Calculations with rVV10 in the unnamed code are used to determine the pressure at which the mean nearest-neighbour distance of AlNiCu (Imma) equals 2.4935 Å, within a tolerance of 0.0020 Å. Runs are available at 0, 1.5, 3, 4.5 and 6 GPa and at no other settings.

At 0 GPa, the calculation yields 2.5009 Å. The value obtained so far is too high. Since pressure usually brings the atoms closer together, the next run uses 3 GPa, which gives 2.4848 Å. The last two runs suggest, by a linear estimate, a setting of about 1.4 GPa. The closest one available is 1.5 GPa, and it yields 2.4927 Å. This result lies within the tolerance of the target, and the search ends here.